Which of the crystals that contain selenium has the wanted Young's modulus

Among 10 crystals that contain selenium, one is sought whose Young's modulus lies within 0.80 GPa of 45.85 GPa. Candidates are calculated one after the other, using SevenNet-0+D3(BJ) in SevenNet 0.13.0.

Earlier calculations provide these values of the volume per atom:

```
candidate    structure  volume per atom (Å³)
Mg3ZnCd2Se6         P1                26.270
In4Se3S3          P2/m                23.965
Zn6Te5Se            C2                27.235
GaIn3Se2S2          Pm                26.819
Ga3InTe2Se2       P3m1                28.277
Al4TeSe2S         P3m1                25.115
Mg2GaAgSe4       I-42m                25.346
Mo4TeSe7            Pm                20.739
HfSeS             P3m1                22.480
WMoTe2Se2        P-6m2                22.148
```

Within crystals that contain selenium, the Young's modulus is mostly lower where the volume per atom is larger. Earlier results show this trend. It guides which candidate comes next. First candidate: Al4TeSe2S, with a Young's modulus of 38.44 GPa. The result is below the target. The next candidate should have a smaller volume per atom. In4Se3S3, at 23.965 Å³, gives 31.21 GPa. The result for In4Se3S3 moved away from the target, against the rule of thumb. The volume per atom is not all that counts. Since the value lies below the target, we choose a smaller volume per atom and calculate Mo4TeSe7 (20.739 Å³), which gives 45.87 GPa. This crystal is the match. The search took three runs.